For Pt2Si (I4/mmm), the pressure is sought that gives a c-axis product of resistivity and mean free path of 6.405 ×10⁻¹⁶ Ω m² to within 0.020 ×10⁻¹⁶ Ω m². Each setting is evaluated with PBE in VASP. Calculations are available only at 0, 2.5, 5 and 10 GPa, so the question can be answered only for these settings.

A first calculation is made at 5 GPa and gives 6.316 ×10⁻¹⁶ Ω m². Because the value falls short of the target and one run gives no direction, the next calculation is made at 10 GPa, with the result 6.148 ×10⁻¹⁶ Ω m². The last two runs, joined by a straight line, point to roughly 2.4 GPa. Since 2.5 GPa is the nearest setting available, it is calculated next and gives 6.401 ×10⁻¹⁶ Ω m². This lies within the tolerance, and the search ends.